To identify which of 8 crystals that contain nitrogen has a band gap of 1.78 eV within 0.10 eV, we compute the band gap of individual candidates sequentially with MS2 in GPAW. The crystal structures entering these calculations had been optimized with PBEsol.

For every candidate, the mean atomic mass is available beforehand and is summarized in the table.

```
candidate        mean atomic mass (u)
Al2B2PN3 (Pm)                      19
ScInN2 (P3m1)                      47
ScAlN2 (P3m1)                      25
ZrTi5N6 (P-3m1)                    35
ScGaN2 (P3m1)                      36
YAlN2 (P3m1)                       36
AlB3N4 (P-43m)                     14
GaBSbN (P3m1)                      54
```

Among crystals that contain nitrogen, previous calculations indicate that a higher mean atomic mass generally accompanies a smaller band gap, and the selection is made accordingly.

1. The search starts with ZrTi5N6, which gives 0.00 eV.
2. The result being too low, the search proceeds to Al2B2PN3, whose mean atomic mass of 19 u is lower. It returns 1.62 eV.
3. Drawing a straight line through the last two points, the target corresponds to a mean atomic mass near 17 u. Of those left, AlB3N4 is closest at 14 u, and its result is 4.05 eV.

After three runs, no crystal satisfying the criterion was identified. The closest result is 1.62 eV for Al2B2PN3. According to the guiding rule and the data collected, the sought crystal should exhibit a mean atomic mass between 14 u and 19 u, and none of the candidates not yet examined lies there.